Target: a lattice parameter c of 11.969 Å for AlInCdTe4 (I-4), within 0.020 Å, to be reached by adjusting the pressure. Runs use PET-OMat-S+D3(BJ) in UPET 0.3.1. The settings open to us are limited to 0, 1, 2 and 3 GPa.

First run at 0 GPa gives 12.222 Å. Pressure usually shortens the lattice parameters. With the current value too high, that points to 1 GPa, which gives 12.096 Å.

A straight line through the last two runs reaches the target at about 2.0 GPa. The nearest available setting is 2 GPa, which gives 11.974 Å. The search ends with this run, as the result lies within the tolerance.

The runs, in the sequence they were carried out:

```
pressure (GPa)   c (Å)
0               12.222
1               12.096
2               11.974
```